For Zn4CdO5 (Cm), I want the biaxial strain in the (001) plane that puts the strain normal to the plane at -2.258 %, within 0.200 %. The runs use PBEsol in VASP. I could only run the calculations at -1.6, -0.8, +0.8 and +1.6 %.

I start at -0.8 %, which gives 1.121 %. The last result was too high. Since a crystal that is stretched in a plane usually gets thinner across it, the target lies toward +1.6 %, and that run gave -2.309 %. With this, the search is done. The result is within the tolerance, and it took two runs. By interpolation between the runs, the value would be exactly -2.258 % at about +1.564 %.